Target: an effective electron mass of 0.086 mₑ, within 0.010 mₑ, among 12 crystals that contain cadmium. Each candidate is calculated in turn with rSCAN in VASP.

Earlier calculations give the minimum direct gap of each candidate, listed below.

| candidate | structure | minimum direct gap (eV) |
|---|---|---|
| CdPbSe2 | P3m1 | 1.87 |
| MgCd4Se5 | I-4m2 | 1.33 |
| Mg2In2CdSiO8 | Cm | 2.01 |
| CdPbTe2 | P3m1 | 1.59 |
| ZnCd2F6 | P-3m1 | 4.15 |
| CdSnP2 | P-4m2 | 0.30 |
| CdSnO3 | R-3 | 1.86 |
| BeCd2Te2S | I-4m2 | 1.34 |
| CdGeO3 | R-3c | 1.75 |
| Cd2HgF6 | P-3m1 | 2.52 |
| MgCd2Te2S | I-4m2 | 1.56 |
| CdPbS2 | P3m1 | 2.13 |

Earlier results for crystals that contain cadmium show that those with a larger minimum direct gap mostly have a larger effective electron mass, which guides the choice.

First, CdPbTe2 is calculated: 0.326 mₑ.

The value is above the target. A candidate with a smaller minimum direct gap, CdSnP2 at 0.30 eV, gives 0.044 mₑ.

The result is too low. Next is MgCd4Se5, whose minimum direct gap is larger (1.33 eV), giving 0.122 mₑ.

Search outcome: none found. The rule guiding the search, together with the values obtained so far, points to a minimum direct gap from 0.30 eV to 1.33 eV. None of the remaining candidates lies in this interval. The nearest value, 0.122 mₑ, was obtained for MgCd4Se5.